The task is to find, among 13 crystals that contain iron, one with a maximum zone-centre phonon frequency without LO shift of 637.1 cm⁻¹ within 20.0 cm⁻¹. The maximum zone-centre phonon frequency without LO shift is calculated with PBE in the unnamed plane-wave code, candidate by candidate.

Earlier calculations give the following mean nearest-neighbour distance for the candidates:

```
candidate      structure  mean nearest-neighbour distance (Å)
Hf2FeCuO6             R3                                 2.04
InFe2Co           P4/mmm                                 2.63
FeSbO3               R3c                                 1.95
FeTe2               Pnnm                                 2.56
Fe3Ni2              Fmmm                                 2.44
AlGaFe2           P4/mmm                                 2.50
La2GaFeO6            R-3                                 2.09
LiZnFe2As2          P4mm                                 2.42
Na2FeO4             Cmcm                                 1.86
Ti2MnFe           P4/mmm                                 2.57
VFeSb       half-Heusler                                 2.51
VFeB2               Amm2                                 1.99
MnFe2Ge          Heusler                                 2.46
```

In earlier results for crystals that contain iron, the maximum zone-centre phonon frequency without LO shift is mostly lower where the mean nearest-neighbour distance is larger. This is used to pick candidates.

1. The first calculation, for MnFe2Ge, gives 264.2 cm⁻¹.
2. Since the value is too low, we pick VFeB2, whose mean nearest-neighbour distance is smaller at 1.99 Å. The result is 797.8 cm⁻¹.
3. Linear estimate from the last two results: mean nearest-neighbour distance about 2.13 Å. Nearest remaining: La2GaFeO6, with 2.09 Å, giving 642.4 cm⁻¹.

With the target, 637.1 cm⁻¹, met, this is the crystal sought. The search ends after three runs.